### Search for the pressure that yields a specified density in Rb2O (P-3m1)

The pressure at which the density of Rb2O (P-3m1) reaches 6.4 g/cm³, within 0.1 g/cm³, is determined from calculations with PBE+D3(BJ) in the unnamed plane-wave code. Only the settings 0, 0.9, 2.1, 4.5, 9, 15, 22.5 and 30 GPa could be sampled in the runs.

The first calculation, at 0 GPa, gives 3.5 g/cm³. The last value was found to be too low. This points to the side of 2.1 GPa, because pressure raises the density, and a value of 4.0 g/cm³ was obtained with that setting. Assuming a linear dependence between the last two points, the target would be reached at about 12.18 GPa. At 15 GPa, the nearest setting available, 5.4 g/cm³ is obtained. A linear estimate from the last two runs places the target at about 24.21 GPa. The calculation is therefore performed at 22.5 GPa, the closest available setting, and yields 6.0 g/cm³. The last two runs define a straight line that meets the target near 27.50 GPa. The closest setting that can be used is 30 GPa, which gives 6.4 g/cm³. Since the deviation from 6.4 g/cm³ is within the tolerance, this setting was accepted and the search was terminated after five runs.